We look for a transverse speed of sound of 4.0 km/s, within 0.1 km/s, among 10 crystals of space group Cmmm, calculating one candidate at a time with r2SCAN in the unnamed plane-wave code. Here is the mean nearest-neighbour distance of each candidate, as found in earlier calculations.

\begin{tabular}{lr}
\hline
candidate & mean nearest-neighbour distance (Å) \\
\hline
TaNbMo2 & 2.75 \\
V2ZnAl5 & 2.64 \\
Mn3Cd2Re3Ge4 & 2.58 \\
Al6Co2RhRu3 & 2.52 \\
NbMo3 & 2.72 \\
W2MoO9 & 1.90 \\
ZrW & 2.88 \\
Ta3VC4 & 2.19 \\
TaAl6W & 2.70 \\
Al6CoRh2Ru3 & 2.54 \\
\hline
\end{tabular}

Among crystals of space group Cmmm, a larger mean nearest-neighbour distance mostly goes with a lower transverse speed of sound, according to earlier results. This helps us choose.

First comes TaNbMo2: 2.5 km/s.

That is too low, so the next crystal should have a smaller mean nearest-neighbour distance: Ta3VC4, with 2.19 Å. It gives 4.3 km/s.

Since the value is too high, the next candidate has a larger mean nearest-neighbour distance: Al6Co2RhRu3 with 2.52 Å, giving 4.1 km/s.

So this is the crystal we wanted, found after three runs.